**Candidates among crystals that contain magnesium for a wanted band gap**

The question was which of these 17 crystals that contain magnesium has a band gap of 1.490 eV, give or take 0.100 eV. I ran the candidates one by one with r2SCAN in VASP 6.6.1. Here is the formation energy of each candidate from earlier calculations.

\begin{tabular}{lrr}
\hline
candidate & structure & formation energy (eV/atom) \\
\hline
MgCdS2 & P3m1 & -1.22 \\
MgSc2HfO6 & P-3m1 & -3.48 \\
Mg2GaTl & F-43m & 0.11 \\
MgSiAs2 & P3m1 & -0.24 \\
Mg2Sc & P6\_3/mmc & 0.03 \\
Lu2MgC2 & P-3m1 & -0.18 \\
MgHg3O4 & Pm & -0.88 \\
Mg14AgSb & P-6m2 & -0.05 \\
BaMgC2O6 & R-3m & -2.36 \\
MgSc2C2 & P-6m2 & -0.02 \\
Mg2Zn5CdO8 & P1 & -1.91 \\
BaMgHfTiO6 & F-43m & -3.18 \\
MgCd3O4 & Pmmm & -1.64 \\
MgZnCd2Te4 & Cm & -0.67 \\
Mg4SiSnO8 & P3m1 & -2.68 \\
MgSiGeSnN4 & Pm & -0.51 \\
MgPbS2 & P3m1 & -1.01 \\
\hline
\end{tabular}

Earlier results for crystals that contain magnesium show that those with a higher formation energy mostly have a smaller band gap. I used that to pick the next candidate.

First up was MgSiAs2. The result was 0.000 eV.

That falls short. A crystal with a lower formation energy should help, so I ran MgCdS2, whose formation energy is -1.22 eV/atom. It gave 2.483 eV.

The last two results, on a straight line, call for a formation energy near -0.83 eV/atom. Among the remaining crystals, MgHg3O4 is closest with -0.88 eV/atom. Its result was 0.000 eV.

A straight line through the two latest results hits the target at a formation energy of about -1.08 eV/atom. The best match left is MgPbS2, at -1.01 eV/atom, and it gave 1.450 eV.

That matches 1.490 eV within the tolerance. This is the one. It took four runs.